Here I determine, with PET-MAD-S 1.6 calculations in UPET 0.3.1, the pressure at which SrTi2PbS6 (P4/mmm) has a mean nearest-neighbour distance of 2.574 Å within 0.002 Å. Only the settings 0, 1, 2 and 3 GPa can be calculated here.

I start at 2 GPa, which gives 2.559 Å. The last result was too low. Since pressure usually brings the atoms closer together, the target lies toward 1 GPa, and that run gave 2.569 Å. That moved in the right direction but fell short, so the next run is at 0 GPa, further on, with 2.580 Å. I could not find a setting within the tolerance. 0 GPa and 1 GPa are adjacent settings whose results bracket 2.574 Å, yet both miss it. 1 GPa comes closest, at 2.569 Å. Interpolating linearly between them puts the target at about 0.5 GPa.